Here we look for a biaxial strain in the (100) plane that brings the volume per atom of K2PdCl4 (P4/mmm) to 29.09 Å³. The tolerance is 0.08 Å³. The runs use PBEsol in VASP. Only a fixed set of settings can be run: 0, +1.2, +2.4 and +3.6 %.

At +3.6 %, the first run gives 30.21 Å³.

With the value too high, we look to what we know: stretching a crystal usually gives it more volume. This points to +1.2 %, which gives 29.07 Å³. That falls within the tolerance. We are done after two runs.